The aim is to find, among 11 crystals that contain magnesium, one whose band gap is 1.3 eV within 0.1 eV. Candidates are done one at a time, with PBEsol in Elk. The crystal structures used here were relaxed beforehand with r2SCAN. Known beforehand is the mean atomic mass of every candidate:

```
candidate         structure  mean atomic mass (u)
MgCdHgSe3              P3m1                    96
MgHgO2                 R-3m                    64
MgNbPt2              P4/mmm                   127
CaMg2N2               P-3m1                    23
MgScZn2             Heusler                    50
MgS               rock salt                    28
Mg3Sb2                P-3m1                    63
MgScAg2             Heusler                    71
RbMgF3     cubic perovskite                    33
Mg2SeS               P4/mmm                    40
SrMg2AsP               P3m1                    48
```

For crystals that contain magnesium, earlier results link mean atomic mass and band gap. A higher mean atomic mass usually comes with a smaller band gap. The next candidate is chosen on this basis. First comes MgScZn2, with a band gap of 0.0 eV. This is below the target. A candidate with a lower mean atomic mass is needed, and RbMgF3 (33 u) is chosen. It gives 7.1 eV. By a straight line through the last two results, the target lies near a mean atomic mass of 47 u. SrMg2AsP comes closest among the rest (48 u) and gives 1.3 eV. Its value meets the target of 1.3 eV. This is the crystal that was looked for.